Which of 9 films that contain oxygen has a minimum direct gap of 3.84 eV, within 0.08 eV? The minimum direct gap is calculated with LDA in CP2K, one candidate at a time.

The table below lists the mean nearest-neighbour distance for each candidate, as obtained in earlier calculations.

| candidate | crystal structure | film | mean nearest-neighbour distance (Å) |
|---|---|---|---|
| ZrTiO4(001) | P2/c | 10.3 Å | 1.92 |
| Mg3Zn2O5(010) | Immm | 4.2 Å | 2.10 |
| KScO2(11-20) | R-3m | 8.0 Å | 2.17 |
| ZrSiO4(001) | – | 8 Å, O at the surface | 1.73 |
| Si3Se2O4(100) | – | 8 Å, Se at the surface | 1.74 |
| Ag2O(111) | Pn-3m | 10.9 Å | 2.03 |
| Y2O3(11-20) | P-3m1 | 7.3 Å | 2.14 |
| LaSO(110) | Cmce | 5.4 Å | 2.15 |
| ZrO2(110) | I4_1/amd | 5.7 Å | 1.95 |

For films that contain oxygen, a larger mean nearest-neighbour distance has mostly been found together with a smaller minimum direct gap in earlier results. The next candidate was selected on this basis.

The first candidate is KScO2(11-20). Its minimum direct gap comes out as 2.62 eV. This is too low, so a crystal with a smaller mean nearest-neighbour distance is taken next: Ag2O(111), with 2.03 Å. It gives 0.38 eV. The result for Ag2O(111) moved away from the target, against the rule of thumb. The mean nearest-neighbour distance is therefore not all that counts. The search is continued. Since the result is too low, Si3Se2O4(100) follows, its mean nearest-neighbour distance being smaller at 1.74 Å. It gives 3.87 eV. This crystal is the one sought, and the search ends here.